# Finding the pressure that gives Cs2CuBiCl6 (Fm-3m) its target effective hole mass

This part of the work searches over pressure for Cs2CuBiCl6 (Fm-3m) until its effective hole mass matches 0.342 mₑ to within 0.005 mₑ, using PBEsol calculations in GPAW 26.7.0. Runs are only possible at 0, 2, 4 and 8 GPa.

We started at 4 GPa and got 0.379 mₑ. Too high so far. To see which way the value moves, we ran a second point at 8 GPa and got 0.339 mₑ. This is close enough to the target of 0.342 mₑ, and we stop after two runs.